For Zr5CuPb3 (P6_3/mcm), we search for the biaxial strain in the (10-10) plane that gives a density of 9.522 g/cm³ within 0.010 g/cm³. The calculations use PBE in the unnamed code. The available settings are -1, -0.5, 0, +0.5 and +1 %, and no others.

The first run, at -0.5 %, gives 9.589 g/cm³.

So far the result is too high, and stretching a crystal usually lowers its density. The search therefore continues with 0 % and obtains 9.524 g/cm³. The value falls within the tolerance, and the search concludes here.